The volume per atom of CoSn (P6/mmm) is to be brought to 15.87 Å³, within 0.03 Å³, by choosing the strain along [0001] under uniaxial stress. LDA calculations in VASP 6.6.1 are used. The possible settings are -3, -1.5, 0, +1.5 and +3 %. Values between them were not calculated.

The first run, at 0 %, gives 15.98 Å³.
The result so far was too high. Since stretching a crystal usually gives it more volume, the next run used -1.5 %. It gave 15.85 Å³.
This is close enough to the target. The search took two runs in all.
Between the runs, an interpolation puts exactly 15.87 Å³ at about -1.27 %.